For Y2AlInN4 (P-4m2), we seek the strain along [100] under uniaxial stress that brings the transverse strain to -0.28 %, allowing a deviation of 0.05 %. The values come from SevenNet calculations with SevenNet-l3i5+D3(BJ). Calculations are available at -1, -0.5, +0.5 and +1 % and at no other settings.

A first calculation is made at +1 % and returns -0.52 %.

The value so far is too low. Since a crystal that is stretched in one direction usually shrinks across it, the next setting is +0.5 %, which gives -0.26 %.

Here the result agrees with the target of -0.28 % to within the tolerance, and the search closes after two runs.

An interpolation between the runs places the exact value of -0.28 % at about +0.538 %.